Selection of a crystal by volume per atom from crystals that contain chromium

Calculations with PBE in the unnamed plane-wave code were made for one candidate after another, to find among 12 crystals that contain chromium one with a volume per atom of 12.28 Å³ within 0.40 Å³.

Each candidate was listed with its mean atomic mass, which was known beforehand.

```
candidate,structure,mean atomic mass (u)
Cr3N,P4/mmm,42.5
CrAl3N4,P4/mmm,23.6
CrSiB3,P-6m2,22.5
CrCd2,P6/mmm,92.3
CrAl3N4,Pm-3m,23.6
CrB5,P6/mmm,17.7
CuCrO2,chalcopyrite,36.9
CrSiS,P4mm,37.4
Cr2MoSi6,C222,40.9
Sc3Cr,Fm-3m,46.7
CrCdB3,cubic perovskite,39.4
CrOs3,Cu3Au type,155.7
```

For crystals that contain chromium, earlier results showed that the volume per atom was mostly larger where the mean atomic mass was higher. The search made use of this.

The first candidate was CrCd2, with a volume per atom of 19.95 Å³.

Since the value was above the target, the search moved to a lower mean atomic mass with CrSiB3, at 22.5 u, which gave 10.53 Å³.

The linear estimate from the last two results pointed to a mean atomic mass of about 35.5 u, and CuCrO2, whose mean atomic mass was 36.9 u, came closest of the remaining crystals. It gave 11.91 Å³.

The result matched the target of 12.28 Å³ within the tolerance, so this crystal was the one sought.